# The density of Ti3GeC2 (P6_3/mmc) as a function of the biaxial strain in the (0001) plane

Our aim is a density of 5.421 g/cm³ for Ti3GeC2 (P6_3/mmc), within 0.010 g/cm³, by choosing the biaxial strain in the (0001) plane. We find the right setting through MACE-MPA-0 calculations done with MACE. The settings open to us are limited to -1.5, -0.75, 0, +0.75 and +1.5 %, so only these can be considered.

Our starting point is 0 %. There the result is 5.387 g/cm³.
The result is too low. Physics helps with the next choice here: stretching a crystal usually lowers its density. Following this, we move to -1.5 %, which gives 5.503 g/cm³.
A linear estimate from the last two runs points to about -0.44 %. The nearest setting we can use is -0.75 %, and it gives 5.444 g/cm³.
Since the neighbouring settings -0.75 % and 0 % give results on either side of the target of 5.421 g/cm³, and both fall outside the tolerance, the search cannot succeed with the settings available. The nearer result belongs to -0.75 %, at 5.444 g/cm³. Linear interpolation between the two suggests a setting of about -0.45 %.

The following table gathers every run discussed so far, listed in the order in which they were performed.

| strain (%) | density (g/cm³) |
|---|---|
| 0 | 5.387 |
| -1.5 | 5.503 |
| -0.75 | 5.444 |